The question here was which of the 12 crystals that contain antimony reaches a mean nearest-neighbour distance of 2.672 Å to within 0.030 Å. I used PET-OMat-S+D3(BJ) in UPET and calculated the candidates one after the other. Before calculating anything, I listed the known mean atomic mass of every candidate.

| candidate | structure | mean atomic mass (u) |
|---|---|---|
| AlGa3Bi2Sb2 | C2 | 112.2 |
| BiSbTe3 | Cm | 142.7 |
| CrSbO4 | Cmcm | 39.6 |
| In4SbP3 | P-43m | 84.2 |
| RbMgSb | P4/nmm | 77.2 |
| Al4SbP3 | Amm2 | 40.3 |
| BiSb3Te6 | R3m | 134.0 |
| AlGaInSb3 | P3m1 | 96.1 |
| Mg2Ge2Sb3As | C2 | 79.3 |
| Sb2S3 | R-3m | 67.9 |
| AlIn3Sb4 | Pm | 107.3 |
| AlGaSbAs | Pm | 73.3 |

Among crystals that contain antimony, a higher mean atomic mass mostly goes with a larger mean nearest-neighbour distance, according to earlier results. This helped me decide which candidate to try.

The search started with Mg2Ge2Sb3As, whose mean nearest-neighbour distance turned out to be 2.571 Å. This was too low, so I chose a crystal with a higher mean atomic mass next: AlGaInSb3, whose mean atomic mass is 96.1 u. It gave 2.686 Å. I took this crystal as the answer, having made two runs.